**Finding the pressure that gives Si3GeC4 (P3m1) a chosen lattice parameter a**

The question is which pressure brings the lattice parameter a of Si3GeC4 (P3m1) to 3.157 Å, within 0.005 Å. Runs with GFN1-xTB in tblite 0.8.0 are used to find it. Only the settings 0, 5, 10 and 20 GPa are accessible in the calculations.

At 0 GPa, the result is 3.183 Å.

It is known that pressure usually shortens the lattice parameters. With the current value too high, this fixes the side on which the next setting lies. The run at 5 GPa gave 3.156 Å. This result lies within the tolerance, so the search ends here.